We searched for the biaxial strain in the (001) plane that brings the mean nearest-neighbour distance of Al7Co4Ir (Pmmm) to 2.4327 Å within 0.0008 Å, calculating each setting with PET-OMat-S in UPET. The available runs are restricted to -1, -0.5, 0, +0.5 and +1 %, and intermediate settings were not computed.

At 0 %, the starting point, the result is 2.4287 Å.

Given that stretching a crystal usually moves its atoms apart, a value that is too low points toward +1 %, and the run there gave 2.4365 Å.

A linear estimate from the last two runs points to about +0.51 %. We used +0.5 %, as near to this as possible, and found 2.4327 Å.

This is within the tolerance, which ends the search after three runs.